At which strain along [010] under uniaxial stress does SiO2 (C222_1) reach a band gap of 5.55 eV, within 0.01 eV? I worked this out with PBEsol calculations in VASP. The setup allows runs at 0, +1.5, +3 and +4.5 %, but not at any other setting.

At 0 %, the first result was 5.58 eV. After the first result came back too high at an end of the range, the search could only go one way. +1.5 % was next in line and returned 5.57 eV. The last two runs, joined by a straight line, point to roughly +4.5 %. I used +4.5 %, the closest available, and it gave 5.48 eV. The target lies between the results at +1.5 % and +4.5 %, so I tried +3 %, which lies between them. It gave 5.55 eV. That was close enough, so the search ended after four runs.